The target is an effective hole mass of 0.642 mₑ, within 0.060 mₑ. The candidates are 12 crystals that contain indium. Each is calculated in turn with PBEsol in FLEUR. The geometry of each crystal was first relaxed with r2SCAN. Each candidate's band gap was calculated before. The values are listed here.

| candidate | structure | band gap (eV) |
|---|---|---|
| ScInN2 | I4_1/amd | 1.4 |
| Zn2AlInO5 | P6_3/mmc | 1.6 |
| YInCd2O5 | P6_3/mmc | 1.0 |
| InAlSb2 | P3m1 | 0.3 |
| Sc3Ga2InN6 | C2 | 1.5 |
| In2TeS4 | I4/m | 1.4 |
| ScInN2 | Amm2 | 0.8 |
| LiInO2 | I4_1/amd | 1.9 |
| Y3Sc2InN6 | P-3m1 | 0.4 |
| Sc4InN5 | Immm | 0.5 |
| Lu2ScInN4 | I-4m2 | 0.6 |
| ScIn2N3 | Immm | 0.8 |

For crystals that contain indium, band gaps and effective hole masses mostly rise together in earlier results. So a larger band gap points to a larger effective hole mass. The choice follows this rule. The first calculation is for Zn2AlInO5. It yields 1.281 mₑ. This is too high. So a crystal with a smaller band gap comes next. That is YInCd2O5, with a band gap of 1.0 eV. It gives 1.771 mₑ. This result of YInCd2O5 runs against the guide. So the band gap is not the only thing that counts. We go on with the search. Since the result is above the target, I picked InAlSb2, whose band gap is smaller, at 0.3 eV. It came out at 0.068 mₑ. A straight line through the last two results puts the target at a band gap of about 0.5 eV. Among those left, Sc4InN5 comes nearest, at 0.5 eV. It gives 0.459 mₑ. The last two results define a straight line. It reaches the target at a band gap of roughly 0.6 eV. The nearest candidate left is Lu2ScInN4, at 0.6 eV, which gives 0.344 mₑ. The value for Lu2ScInN4 moved further from the target. The tendency with band gap does not hold here. The search proceeds. To bring the value up, a crystal with a larger band gap is needed. ScInN2 (Amm2), with a band gap of 0.8 eV, gives 0.669 mₑ. The result meets 0.642 mₑ. So this crystal is the answer.